**Tuning of the lattice parameter a of Ti2GePbO6 (P4/mmm) by pressure**

The pressure at which the lattice parameter a of Ti2GePbO6 (P4/mmm) reaches 3.825 Å within 0.005 Å is sought. It is determined by PBEsol calculations with VASP. Runs are restricted to 0, 5, 10 and 20 GPa, and no other settings can be used.

At 0 GPa, a value of 3.882 Å is obtained. It is known that pressure usually shortens the lattice parameters. With the current value too high, 5 GPa was therefore chosen next, and 3.851 Å was obtained. The linear estimate based on the last two runs is 9.2 GPa. Taking the nearest available setting, 10 GPa, yields 3.823 Å. This result lies within the tolerance of the target value, so no further runs were made.